Sought is the one among 16 crystals that contain sulfur whose density equals 6.5 g/cm³ within 0.2 g/cm³. Each candidate is calculated in turn with rVV10 using the unnamed plane-wave code.

For each candidate, the table gives the known mean atomic mass.

```
candidate     structure  mean atomic mass (u)
ZrHf2Se4S2           Cm                    92
WMo3Te5S3            Cm                   100
VFeP2S6              C2                    36
NbW2MoS8          P-6m2                    68
WSnTe2S2           P3m1                   104
Ga3InS4            P3m1                    57
Nb4Te5S3             Cm                    92
NiPS3              C2/m                    37
Mn2Ge2TeSe2S         Pm                    72
Sb2As2S3           R-3m                    70
ZrS3             P2_1/m                    47
Re3WTe4S4          P3m1                   115
TiS3             P2_1/m                    36
WSnS4              P3m1                    72
Ti2TeSe2S          P3m1                    69
Bi8S9              R-3m                   115
```

Earlier results for crystals that contain sulfur show that those with a higher mean atomic mass mostly also have a higher density. This guides the choice of candidates. Starting with Bi8S9, the calculation gives 6.9 g/cm³. With the value above the target, WSnTe2S2 is tried next for its lower mean atomic mass of 104 u. The result is 6.6 g/cm³. The target of 6.5 g/cm³ is met within the tolerance by this crystal, and no further candidates are needed.